Picking from crystals of space group Pmmn that contain oxygen by Young's modulus

The question now is which of 9 crystals of space group Pmmn that contain oxygen has a Young's modulus of 71.32 GPa, to within 4.00 GPa. I calculate the Young's modulus with PBEsol in the unnamed plane-wave code, one candidate at a time. Here is the formation energy of each candidate, as found in earlier calculations.

```
candidate	formation energy (eV/atom)
Ag2GeO3	-0.7912
Ta2O5	-2.8773
ZrHfO4	-3.5088
RbV2O5	-2.4103
V2O5	-2.3239
Nb2O5	-2.7004
Ag2SiO3	-1.3057
Li2VAlO4	-2.4015
KV2O5	-2.4175
```

Earlier results tell me that, for crystals of space group Pmmn that contain oxygen, the Young's modulus mostly goes down when the formation energy goes up. This guides which candidate I try next.

I start with Ag2SiO3, whose Young's modulus comes out at 83.42 GPa. Since the value lies above the target, I choose a crystal with a higher formation energy. This is Ag2GeO3 (-0.7912 eV/atom), which gives 72.62 GPa. That meets the target 71.32 GPa within the tolerance, so the search ends with this crystal.